A target effective electron mass among crystals of space group Pmmm that contain oxygen

Using PBE in VASP, candidates from 9 crystals of space group Pmmm that contain oxygen are calculated one after the other until one has an effective electron mass within 0.01 mₑ of 0.50 mₑ. From earlier runs, the band gap of each candidate is as follows.

| candidate | band gap (eV) |
|---|---|
| BaSrZrHfO6 | 3.40 |
| Hf4Ti2SiGeO16 | 1.49 |
| Hf2SiSnO8 | 1.84 |
| BaMgZrHfO6 | 1.87 |
| RbHf2AlSO5 | 1.92 |
| BaCaZrHfO6 | 3.36 |
| HfSi2GeO8 | 1.62 |
| Si2SnCO8 | 0.32 |
| GeSnO4 | 0.41 |

Previous data on crystals of space group Pmmm that contain oxygen link a larger band gap to a larger effective electron mass in most cases, and that steers which candidate comes next.

A first calculation on BaMgZrHfO6 returns 0.39 mₑ. Since this falls short, a candidate with a larger band gap is chosen: RbHf2AlSO5 (1.92 eV), which returns 0.47 mₑ. With the value too low, BaCaZrHfO6 comes next for its larger band gap of 3.36 eV, and it gives 0.51 mₑ. That matches the target within tolerance, and the search ends with this crystal.